This search covers 10 crystals of four elements. It looks for a minimum direct gap of 0.791 eV, within 0.070 eV. Each run is an HSE06@PBE calculation in GPAW 26.7.0 for a single candidate. The crystal structures had been relaxed with rev-vdW-DF2 before these calculations.

For each candidate, the mean atomic mass is already known. It is given below.

\begin{tabular}{lrr}
\hline
candidate & structure & mean atomic mass (u) \\
\hline
AlB3P2N2 & Pmm2 & 18.67 \\
CdSnP2S6 & R-3 & 48.54 \\
HgPbSeS & R3m & 129.71 \\
Y2GeSb2Te7 & P3m1 & 115.60 \\
Ge8TeSe5S2 & Pm & 72.98 \\
Sn2Pb2Te3Se & Pm & 139.20 \\
GaB5P2N4 & Cm & 20.15 \\
ZnPbNCl & P3m1 & 80.51 \\
PbHClO & Pnma & 64.91 \\
MgGeSn4O6 & P4mm & 55.65 \\
\hline
\end{tabular}

The choice of candidates relies on earlier results for crystals of four elements. There, the minimum direct gap mostly falls as the mean atomic mass rises. Those with a higher mean atomic mass mostly have a smaller minimum direct gap. The search starts with HgPbSeS. The calculated minimum direct gap is 1.211 eV. Too high. The next pick is Sn2Pb2Te3Se, whose mean atomic mass is higher, at 139.20 u. It gives 0.756 eV. Its value meets the target of 0.791 eV within the tolerance. The search stops with this crystal.